**Search for a prescribed Debye temperature among crystals of space group Amm2 that contain phosphorus**

MACE-MPA-0 calculations in MACE 0.3.16, one candidate at a time, are used to find which of 14 crystals of space group Amm2 that contain phosphorus reaches a Debye temperature of 303 K within 10 K.

Earlier calculations give the mean nearest-neighbour distance of each candidate:

```
candidate   mean nearest-neighbour distance (Å)
Ga2In2Sb3P                               2.6115
Ga3BP3N                                  2.0089
GaIn3P4                                  2.4941
Ba2Na3SrP3                               3.0659
Al2GaBP3N                                1.9870
GePN3                                    1.7014
Al3BP3N                                  1.9776
Ga2In2SbP3                               2.5011
TaNbMo2P4                                2.4602
Al4SbP3                                  2.4109
GaIn3SbP3                                2.5221
Al4P3N                                   2.1570
Al4AsP3                                  2.3878
In4Sb3P                                  2.7223
```

The choice is guided by earlier results for crystals of space group Amm2 that contain phosphorus: those with a larger mean nearest-neighbour distance mostly have a lower Debye temperature.

1. For Ba2Na3SrP3, the first candidate, the Debye temperature is 281 K.
2. Too low. A smaller mean nearest-neighbour distance is needed, so In4Sb3P (mean nearest-neighbour distance 2.7223 Å) is calculated, giving 190 K.
3. In4Sb3P departs from the expected trend, moving away from the target. Factors beyond the mean nearest-neighbour distance matter, and the search continues. To raise the result, the next candidate has a smaller mean nearest-neighbour distance: TaNbMo2P4 at 2.4602 Å, yielding 531 K.
4. A linear estimate places the target near a mean nearest-neighbour distance of 2.6354 Å. The closest remaining candidate, Ga2In2Sb3P at 2.6115 Å, yields 214 K.
5. The linear estimate is a mean nearest-neighbour distance of about 2.5690 Å. GaIn3SbP3, whose mean nearest-neighbour distance is 2.5221 Å, comes nearest and gives 262 K.
6. The value is too low. GaIn3P4, with a smaller mean nearest-neighbour distance (2.4941 Å), gives 300 K.

The search stops here: this is the crystal sought.